Among 11 crystals of three elements, one is sought whose mean nearest-neighbour distance is 1.9953 Å within 0.0300 Å. Calculations with PBEsol in VASP are run on one candidate after another. The candidates and their known mean atomic mass are as follows.

```json
[
  {"candidate": "WSO2", "structure": "P4/mmm", "mean atomic mass (u)": 61.97},
  {"candidate": "Si3Sn3N8", "structure": "Imm2", "mean atomic mass (u)": 39.46},
  {"candidate": "RbCaF3", "structure": "cubic perovskite", "mean atomic mass (u)": 36.51},
  {"candidate": "ErNbS4", "structure": "I-4m2", "mean atomic mass (u)": 64.73},
  {"candidate": "NiIrSi", "structure": "P6_3/mmc", "mean atomic mass (u)": 93.00},
  {"candidate": "Ti3TaAl8", "structure": "Imm2", "mean atomic mass (u)": 45.03},
  {"candidate": "Hg2TeS", "structure": "Ima2", "mean atomic mass (u)": 140.21},
  {"candidate": "Mg3CdF8", "structure": "Pmmm", "mean atomic mass (u)": 28.11},
  {"candidate": "Nb2VW3", "structure": "Cmmm", "mean atomic mass (u)": 131.38},
  {"candidate": "MgZnTe2", "structure": "Pmn2_1", "mean atomic mass (u)": 86.22},
  {"candidate": "LuGa2Ni2", "structure": "I4/mmm", "mean atomic mass (u)": 86.36}
]
```

Earlier results for crystals of three elements show that those with a higher mean atomic mass mostly have a larger mean nearest-neighbour distance. We use this to choose the next candidate.

1. For NiIrSi, the first candidate, the calculation gives 2.3911 Å.
2. The last result sits above the target. Next comes Ti3TaAl8, with its lower mean atomic mass of 45.03 u, and it gives 2.7128 Å.
3. This time the mean atomic mass misled, and the result for Ti3TaAl8 moved away from the target. The search goes on. Since the result is too high, we turn to Mg3CdF8, which has a lower mean atomic mass (28.11 u). It gives 2.0113 Å.

This is the one. No further candidates are needed.